## Screening crystals that contain arsenic for a target transverse speed of sound

The task was to identify which of 11 crystals that contain arsenic has a transverse speed of sound of 2.78 km/s within 0.09 km/s. The transverse speed of sound was computed successively for individual candidates with PBEsol in VASP. As a starting point, the table below lists the mean nearest-neighbour distance of each candidate as obtained in earlier calculations.

```
candidate              mean nearest-neighbour distance (Å)
In7Sb2As4P (R3m)                                     2.643
Mg2HgAs2 (P3m1)                                      2.721
Ca3AsBr3 (Pm-3m)                                     2.931
MnPtAs (half-Heusler)                                2.565
In4AsP3 (Pm)                                         2.554
GaIn2As2P (I-4m2)                                    2.513
RbSr2AsI2 (P-6m2)                                    3.319
GaAl3As4 (Pmm2)                                      2.457
Al5GaAsPN4 (P3)                                      1.980
In3As2P (Imm2)                                       2.578
AlB2As3 (I-4m2)                                      2.163
```

Earlier results establish a tendency within crystals that contain arsenic: those with a larger mean nearest-neighbour distance mostly have a lower transverse speed of sound. The candidates were chosen with this in mind. The first candidate, In4AsP3, gives a transverse speed of sound of 2.46 km/s. As the result falls short of the target, we turned to a crystal with a smaller mean nearest-neighbour distance, namely GaAl3As4 (2.457 Å), which yields 3.14 km/s. Linear estimation from the two most recent results points to a mean nearest-neighbour distance of about 2.508 Å. Among the remaining crystals, GaIn2As2P, with 2.513 Å, is closest and gave 2.49 km/s. With the target set at 2.78 km/s, the search did not yield a matching crystal. The rule applied throughout, together with the results obtained, constrains the mean nearest-neighbour distance of the wanted crystal to lie between 2.457 Å and 2.513 Å. None of the candidates not yet examined falls in this window, and the best approximation remains GaIn2As2P, with 2.49 km/s.